The task is to find the biaxial strain in the (0001) plane at which SnS2 (CdI2 type) has a density of 4.662 g/cm³, within 0.006 g/cm³. The runs use LDA in the unnamed plane-wave code. Only the following settings are available: -2.4, -1.6, -0.8 and 0 %.

The search begins at -0.8 %, with a result of 4.696 g/cm³. Because stretching a crystal usually lowers its density and the current value is too high, the next setting to try is 0 %. This yields 4.662 g/cm³. That meets the tolerance, and the search stops after two runs.